Candidates are drawn from 12 crystals of space group P3m1, and for each in turn the minimum direct gap is calculated with PBEsol in FLEUR. The aim is a value of 0.460 eV, within 0.080 eV. The following table gives the known mean atomic mass of every candidate.

| candidate | mean atomic mass (u) |
|---|---|
| BeCdSeS | 58 |
| Cu4BrCl3 | 55 |
| MgZn2CdS4 | 49 |
| YAl3Ga2N6 | 33 |
| Zn3BeSeS3 | 48 |
| HgPbSe2 | 141 |
| Sn5PbC6 | 73 |
| SiPbC2 | 65 |
| LaYO3 | 55 |
| CaZnHgTe3 | 115 |
| MgCdS2 | 50 |
| GeC5 | 22 |

Earlier results for crystals of space group P3m1 show that those with a higher mean atomic mass mostly have a smaller minimum direct gap. This guides the choice of candidate.

Starting with YAl3Ga2N6, one obtains 1.092 eV. The value lies above the target, so MgCdS2, whose mean atomic mass of 50 u is higher, is calculated next, giving 1.893 eV. With MgCdS2, the search moves away from the target despite the rule of thumb, indicating that more than the mean atomic mass matters. With the result above the target, CaZnHgTe3 follows, having a mean atomic mass of 115 u, which is higher. Its result is 0.429 eV. With 0.429 eV, CaZnHgTe3 satisfies the target of 0.460 eV, after three runs.